To find the share of N replaced by C at which NbN (WC type) has a density of states near the Fermi level of 0.78 states/eV per atom (within 0.03 states/eV per atom), I ran OFR2 calculations in VASP. Runs are restricted to the following settings: 0, 25, 50, 75 and 100 %.

The first run, at 0 %, gives 0.14 states/eV per atom. The opening run was at the limit of the settings and gave too low a value. All other settings are therefore on the same side, and 50 % came next. It returned 0.51 states/eV per atom.

Linearly, the last two runs point to about 86 %. The nearest setting is 75 %, and the calculation there gives 0.67 states/eV per atom. A straight line through the last two runs reaches the target at about 92 %. The nearest available setting is 100 %, which gives 0.76 states/eV per atom. This is close enough to 0.78 states/eV per atom, and the search ends after four runs.